Dependence of the surface energy of RuSi (CsCl type) on the thickness of a film with (110) faces

The aim is to find the thickness of a film with (110) faces at which the surface energy of RuSi (CsCl type) reaches 2.07 J/m², within 0.01 J/m². Calculations with LDA in VASP 6.6.1 are used to answer this. Calculations are available only at the settings 6.1, 8.2, 10.2 and 12.3 Å.

Starting at 12.3 Å, the calculation produces 1.95 J/m².
The result of the first run, made at an end of the range, is too low. Only settings on one side are left, and 8.2 Å comes next, giving 2.02 J/m².
The value moved toward the target without reaching it. Continuing in the same direction, a run at 6.1 Å gives 2.06 J/m².
Since this value is within the tolerance of the target value, no further runs are needed.